For Al2Os (I4/mmm), we want a density of 9.612 g/cm³ (within 0.020 g/cm³) and ask which biaxial strain in the (001) plane gives it. Calculations with PET-OMAD-S in UPET were used to find out. The calculations could be done at -1.6, -0.8, 0, +0.8 and +1.6 % only.

We started at 0 % and got 9.806 g/cm³. So far the value is too high. We know that stretching a crystal usually lowers its density, so the next step was +0.8 %, which gave 9.713 g/cm³. From a straight line through the last two runs we expect the target at about +1.67 %. The nearest setting is +1.6 %, giving 9.617 g/cm³. That is within the tolerance, so the search stops here.